This search identifies, among 14 crystals that contain zinc, a crystal whose effective electron mass equals 0.339 mₑ within 0.010 mₑ, calculating one candidate at a time (PBE, VASP).

From earlier calculations, the candidates have the following band gaps:

| candidate | structure | band gap (eV) |
|---|---|---|
| Zn4SnTeSe4 | R3m | 0.660 |
| Zn3Al2GaIn3O12 | Cm | 1.518 |
| ZnCd3Se4 | P-43m | 0.596 |
| Mg2ZnSiO5 | Cmme | 2.407 |
| ZnGeP2 | Pna2_1 | 0.974 |
| MgZn3Se4 | P-43m | 1.424 |
| Mg2ZnCdO4 | P4mm | 0.442 |
| CaZn3O4 | P-43m | 1.446 |
| MgZn2CdSe2S2 | Cmm2 | 1.435 |
| CaZnCdS3 | P3m1 | 1.517 |
| HfZnO3 | C2/m | 3.432 |
| ZnCd5Se5S | Cm | 0.590 |
| Ba3Nb2ZnO9 | P-3m1 | 2.908 |
| Zn4HgTe5 | Imm2 | 0.529 |

Among crystals that contain zinc, a larger band gap has mostly gone with a larger effective electron mass in earlier results, and this guides the search. We start with CaZn3O4, whose effective electron mass comes out as 0.248 mₑ. The result falls short of the target. Next is Zn3Al2GaIn3O12, with a larger band gap of 1.518 eV, which yields 0.226 mₑ. Against the rule of thumb, the value for Zn3Al2GaIn3O12 moved away from the target. The band gap is therefore only a partial guide, and the search proceeds. To raise the result, the next candidate has a larger band gap: Mg2ZnSiO5 at 2.407 eV, yielding 0.334 mₑ. The search stops here: this is the crystal sought.